Which biaxial strain in the (11-20) plane gives Ti8C5 (R-3m) the wanted strain normal to the plane

Question: at which biaxial strain in the (11-20) plane does the strain normal to the plane of Ti8C5 (R-3m) reach -0.495 %, within 0.050 %? Calculations with PBEsol in the unnamed plane-wave code answer it. Runs are available only at -1, -0.5, +0.5 and +1 %.

The search starts at -1 %. The result is 0.513 %. So far the value is too high. The search moves to -0.5 % because a crystal that is stretched in a plane usually gets thinner across it. Result: 0.251 %.

A straight line through the two latest runs meets the target at about +0.92 %. At +1 %, the nearest setting, the run gives -0.471 %. Result: +1 %, with -0.471 %. This meets the target.